Searching crystals that contain germanium for a target elastic constant C11

Which of 10 crystals that contain germanium reaches an elastic constant C11 of 87.9 GPa within 9.0 GPa? I address this with r2SCAN calculations in GPAW 26.7.0, one candidate after another. The volume per atom of each candidate is known from earlier calculations and is listed in the table below.

```
candidate,volume per atom (Å³)
WGe (WC type),15.9
Be2GeSnP4 (I-4),18.7
Li2CdGe (Heusler),16.4
Cd2Ge (antifluorite),23.0
GeC (rock salt),10.3
GeSn2 (fluorite),27.5
GeSnTe2 (P4/mmm),29.4
Ga2GeSe (I-42d),23.8
HfTaGe2 (P4/mmm),18.8
LiPd2Ge (Heusler),13.7
```

For crystals that contain germanium, earlier results indicate that the elastic constant C11 is mostly lower where the volume per atom is larger. This guides my choice.

A first calculation for WGe yields 284.2 GPa.

The result exceeds the target. I therefore choose GeSn2, whose volume per atom is larger at 27.5 Å³, and obtain 49.1 GPa.

From a linear estimate based on the last two results, I expect the target near a volume per atom of 25.6 Å³. The nearest remaining candidate is Ga2GeSe, at 23.8 Å³, which yields 93.2 GPa.

The value agrees with 87.9 GPa within the tolerance, so this crystal is the answer to the search.